AlGa3O6 (R3): reaching a target minimum direct gap by varying the biaxial strain in the (0001) plane

Which biaxial strain in the (0001) plane gives AlGa3O6 (R3) a minimum direct gap of 4.0 eV? A result within 0.1 eV counts as a hit. Runs are made with r2SCAN in the unnamed plane-wave code. The runs are limited to -0.8, 0, +0.8 and +1.6 %.

We begin with 0 %. This gives 4.4 eV. This value is too high. One run does not show which way to go. So we make a second run at +0.8 %. It gives 4.2 eV. By a straight line through the last two points, the target lies at about +1.60 %. We run at +1.6 %, the nearest setting. This gives 4.0 eV. This value is close enough to the target. No further runs are needed.

The table below lists all runs described above, in the order in which they were made.

| strain (%) | minimum direct gap (eV) |
|---|---|
| 0 | 4.4 |
| 0.8 | 4.2 |
| 1.6 | 4.0 |